We wanted to find the biaxial strain in the (0001) plane at which MnNiP (P-62m) had a maximum atomic spin moment of 2.45 μB, give or take 0.01 μB. For that we ran LDA in CP2K. Only the settings -1.5, 0, +1.5 and +3 % are admissible for the calculations.

We opened with a run at 0 %. It returned 2.41 μB.
Since the result was too low and one run said nothing about the direction, the next run went at +1.5 %. It came out at 2.45 μB.
The run at +1.5 % gave 2.45 μB, which met the target of 2.45 μB. In all we had made two runs.